The search here runs through 10 crystals that contain magnesium, looking for a minimum direct gap of 1.6 eV within 0.2 eV. Each candidate is calculated in turn with HSEsol, using VASP. The structures themselves come from an earlier relaxation with PBEsol. Each candidate comes with a known mean atomic mass, shown in the following table.

| candidate | structure | mean atomic mass (u) |
|---|---|---|
| KMgBi | P4/nmm | 90.8 |
| MgCdAsCl | P-6m2 | 61.8 |
| Mg3AsP | Pmm2 | 35.8 |
| MgCl2 | Pnnm | 31.7 |
| MgZnNF | P-6m2 | 30.7 |
| SrMgHfTiO6 | F-43m | 43.4 |
| Mg2Si | antifluorite | 25.6 |
| MgHgS2 | P-4m2 | 72.3 |
| MgO | wurtzite | 20.2 |
| MgP2O6 | P4_2/mnm | 20.2 |

Among crystals that contain magnesium, a higher mean atomic mass has mostly gone together with a smaller minimum direct gap in earlier results, and that pattern guides the search.

Starting with MgCl2, the calculation gives 6.3 eV. Since the value is above the target, KMgBi follows, its mean atomic mass of 90.8 u being higher. It returns 1.0 eV. Since the value is below the target, MgHgS2 follows, its mean atomic mass of 72.3 u being lower. It returns 2.1 eV. After three runs, the search ends without a match. Judging by the results so far and the rule that steered the search, the crystal being sought should have a mean atomic mass between 72.3 u and 90.8 u, yet none of the untried candidates falls in that range. The nearest result came from MgHgS2, at 2.1 eV.